## Setting the electronic permittivity of Si2N2O (Cmc2_1) through the pressure

For Si2N2O (Cmc2_1), the aim is to find the pressure at which the electronic permittivity becomes 3.52, within 0.01. This was done with PBE, using VASP. Keep in mind that we can run it at 0, 5, 10 and 15 GPa, and at no other setting.

The first run, at 5 GPa, gave 3.39.
That is too low, and from one run alone it isn't clear which way to go, so the second run was at 15 GPa. It gave 3.53.
This result is close enough to 3.52, so no further runs are needed. The search took two runs in total.
An interpolation between the runs suggests that exactly 3.52 would be reached near 14.29 GPa.